Among 13 films that contain magnesium, a crystal is sought whose ionisation energy is 7.118 eV ± 0.100 eV. Candidates are calculated one by one with PBE0@PBE in GPAW 26.7.0. All calculations use structures previously relaxed with r2SCAN.

Known band gap of the candidates (earlier calculations):

| candidate | crystal structure | film | band gap (eV) |
|---|---|---|---|
| MgBeSe2(11-20) | P3m1 | 7.8 Å | 4.7 |
| MgSb2O6(100) | P4_2/mnm | 7.1 Å | 4.3 |
| MgTe(110) | rock salt | 12.5 Å | 2.0 |
| Mg4PBr5(10-10) | P-62m | 13.6 Å | 3.9 |
| Mg3P2(111) | Pn-3m | 10.4 Å | 2.7 |
| Mg3SnPb2Se6(010) | C2/m | 18.5 Å | 1.5 |
| BaMgC2O6(11-20) | R-3m | 5.0 Å | 6.5 |
| MgO(110) | rock salt | 10.4 Å | 4.4 |
| MgCdSeS(11-20) | P3m1 | 10.4 Å | 3.5 |
| Mg5Te3Se2(100) | C2/m | 9.2 Å | 3.0 |
| Mg3Se2S(11-20) | P3m1 | 4.1 Å | 4.5 |
| MgZnSe2(11-20) | P3m1 | 6.2 Å | 4.2 |
| MgGeO2(001) | Pnma | 5.0 Å | 4.8 |

Earlier results for films that contain magnesium show that those with a larger band gap mostly have a higher ionisation energy. This guides the choice of the next candidate.

Starting with Mg3SnPb2Se6(010), the calculated ionisation energy is 4.615 eV.

Too low. Next: Mg4PBr5(10-10), with a larger band gap (3.9 eV). Result: 6.595 eV.

From a straight line through the two latest results, the band gap sought is about 4.5 eV, so Mg3Se2S(11-20), whose band gap of 4.5 eV is nearest among those remaining, is calculated next. It gives 7.145 eV.

This crystal is the one sought, and the search ends after three runs.